## Which of the crystals of space group I4/mmm had the density we wanted

Here the task was to find, among 10 crystals of space group I4/mmm, a crystal with a density of 6.22 g/cm³ (tolerance 0.20 g/cm³). We worked through them one by one with PW91 calculations in SIESTA 5.4.2.

What we knew going in was the mean atomic mass of each candidate, shown below.

```
candidate   mean atomic mass (u)
BaCu2Se2                      84
Li2Sc                         20
Sr2Cu3I2O4                    62
Rb2AgPdF6                     50
Nb2O5                         38
YAg2B2C                       56
BaCu2O2                       59
BaCu2S2                       66
Cs2HgPdI6                    133
K2NiO2                        34
```

We relied on a trend from earlier results for crystals of space group I4/mmm: a higher mean atomic mass mostly came with a higher density.

First up was Nb2O5. Its density was 3.27 g/cm³. That was too low, so the next crystal had a higher mean atomic mass. It was BaCu2Se2, with 84 u, and it gave 6.34 g/cm³. That result met the target, and we were done after two runs.